We look for the biaxial strain in the (0001) plane at which WS2 (P6_3/mmc) has a volume per atom of 17.581 Å³ (to within 0.090 Å³), using PBE+D3(BJ) in GPAW. Runs can be performed at -1.5, 0, +1.5 and +3 %, but not at any intermediate setting.

Our first run is at 0 % and gives 17.399 Å³. The value we have is too low, and stretching a crystal usually gives it more volume. This places the next run at +1.5 %, which returns 17.838 Å³. No available setting meets the tolerance. The neighbours 0 % and +1.5 % bracket the target of 17.581 Å³, and 0 % comes closest at 17.399 Å³. Linear interpolation puts the target near +0.6 %.